This search looks for the biaxial strain in the (001) plane that gives Sc2TaNbO8 (Pnc2) a band gap of 2.82 eV, within 0.01 eV. All runs use PBEsol in GPAW 26.7.0. The available settings are -1.2, 0, +1.2 and +2.4 %, and no others can be run.

At +1.2 %, the first calculation gives 2.88 eV. The value is too high, but one run does not show the direction. We try 0 % next and get 2.94 eV. A linear estimate from the last two runs gives about +2.4 %. The nearest setting we can use is +2.4 %, and it gives 2.82 eV. This is close enough to the target of 2.82 eV, which ends the search after three runs.